For Mg4TeSe3 (Pm-3m), the volume per atom is to be brought to 23.0 Å³ within 0.1 Å³ by choosing the biaxial strain in the (111) plane. Runs use PET-OMat-S in UPET. No setting other than -2, -1, 0, +1 and +2 % can be run.

The search begins at 0 %, which gives 22.5 Å³. +2 % is tried next because the value so far is too low and stretching a crystal usually gives it more volume. The result is 23.1 Å³. That is within the tolerance, so the search ends here.